**Screening films with (11-20) faces by surface energy**

Of 11 films with (11-20) faces, we looked for one with a surface energy of 3.335 J/m² to within 0.100 J/m², calculating the surface energy with PBEsol in GPAW for one candidate at a time.

From earlier calculations, the candidates had the following values of mean nearest-neighbour distance:

| candidate | crystal structure | film | mean nearest-neighbour distance (Å) |
|---|---|---|---|
| TaMoC2(11-20) | P-6m2 | 4.4 Å | 2.08 |
| Na2Li2TeSe(11-20) | R3m | 7.1 Å | 2.73 |
| NaBeAs(11-20) | P6_3/mmc | 7.6 Å | 2.36 |
| CsLuS2(11-20) | R-3m | 7.9 Å | 2.78 |
| AlAg(11-20) | WC type | 5.8 Å | 2.63 |
| SiGePbC(11-20) | P3m1 | 7.6 Å | 2.07 |
| GeSnSeS(11-20) | R3m | 6.0 Å | 2.48 |
| GaAlAs2(11-20) | P3m1 | 4.0 Å | 2.41 |
| ScTaC2(11-20) | R-3m | 6.3 Å | 2.09 |
| Cs2GeCS(11-20) | P-6m2 | 5.3 Å | 2.72 |
| CuAgBrCl(11-20) | P3m1 | 6.0 Å | 2.37 |

In earlier results for films with (11-20) faces, the surface energy was mostly lower when the mean nearest-neighbour distance was larger. The candidates were chosen with this in mind.

1. For the first candidate, Na2Li2TeSe(11-20), the surface energy came out as 0.294 J/m².
2. The result was below the target, so TaMoC2(11-20) came next, at a smaller mean nearest-neighbour distance of 2.08 Å. It gave 3.384 J/m².

This was the crystal the search had been looking for, found after two runs.